### Determination of the pressure at which NiO (rock salt) attains a specified shortest interatomic distance

Which pressure gives NiO (rock salt) a shortest interatomic distance of 2.061 Å, to a tolerance of 0.001 Å? Runs with PBEsol in the unnamed code settle the question. The settings open to calculation are restricted to -1, 0, 0.3, 0.7, 1.5, 5, 7.5 and 10 GPa.

Starting at 10 GPa, one obtains 2.024 Å. The search has so far produced a value that is too low. Because pressure usually brings the atoms closer together, it proceeds to 0.7 GPa, where the result is 2.055 Å.

Linear estimation from the last two runs suggests −1.10 GPa. Taking the nearest available setting, −1 GPa, one obtains 2.061 Å. The result meets the target within the tolerance, and the search stops here, after three runs.